## PbI2 (P6_3mc): finding the number of layers that gives the wanted band gap

This page records a search for the number of layers that brings the band gap of PbI2 (P6_3mc) to 2.25 eV (tolerance 0.02 eV), using PBE+D3(BJ) in GPAW. The only settings available for runs are 1, 2, 3 and 4 layers.

Starting at 1 layer, I get 2.57 eV. The next run uses 3 layers and gives 2.32 eV. I chose it because the first run, made at the extreme setting, gave a result that was too high, so only settings on one side were left. Still short of the target in the same direction. At 4 layers the result is 2.26 eV. That is close enough to 2.25 eV, so I ended the search here.